This record addresses the following question: which of 14 crystals of two elements has a mean nearest-neighbour distance of 2.05 Å, within 0.03 Å? The mean nearest-neighbour distance is calculated for one candidate at a time with vdW-DF-cx in SIESTA. The mean atomic mass, known for all candidates, is given in the table below.

```
candidate     structure  mean atomic mass (u)
ZnPd               R-3m                 85.90
In2Si      antifluorite                 85.91
NbBr4              C2/m                 82.50
RuMo            WC type                 98.51
TiO2           P4_2/mnm                 26.62
FeRh          CsCl type                 79.38
KC3              I4/mcm                 18.78
Bi2Te             P-3m1                181.85
ZrBe5            P6/mmm                 22.71
CoSi              P2_13                 43.51
MoSe2          P6_3/mmc                 84.63
CaBr2              Pnnm                 66.63
SiGe3              Imm2                 61.49
CoTe          NiAs type                 93.27
```

In earlier results for crystals of two elements, the mean nearest-neighbour distance was mostly larger when the mean atomic mass was higher. This tendency is used to select among the candidates. The first candidate is In2Si, with a mean nearest-neighbour distance of 2.91 Å. To bring the result down, a crystal with a lower mean atomic mass is chosen, namely KC3 at 18.78 u, and it yields 2.05 Å. As the result falls within the tolerance, this crystal is the one the search was for.